## Matching a target density across crystals of space group R-3m that contain oxygen

Which of 11 crystals of space group R-3m that contain oxygen reaches a density of 6.066 g/cm³, within 0.200 g/cm³? We answer this with PBEsol in GPAW, calculating one candidate at a time.

We already know the mean atomic mass of every candidate, as the following table shows.

```
candidate   mean atomic mass (u)
KNaI2O8                    36.99
MgO2                       18.77
Ca2MgP2O8                  22.65
Y4Hf3SnO14                 56.08
LaAuO2                     91.97
RbNaI2O8                   40.85
CsNaI2O8                   44.81
Mn2SeO                     51.21
RbLuO2                     73.11
PtGeO2                     74.93
InCuO2                     52.59
```

Earlier results for crystals of space group R-3m that contain oxygen show that those with a higher mean atomic mass mostly have a higher density. This guides the choice among the candidates. The first candidate is Y4Hf3SnO14, with a density of 7.289 g/cm³. Since the value is too high, we move to a lower mean atomic mass and calculate CsNaI2O8 (44.81 u), which yields 3.997 g/cm³. A straight line through the last two results puts the target at a mean atomic mass of about 51.89 u. Among the remaining candidates, Mn2SeO comes nearest (51.21 u), and it gives 6.163 g/cm³. The result falls within the tolerance of the target, so this crystal is the one sought, found after three runs.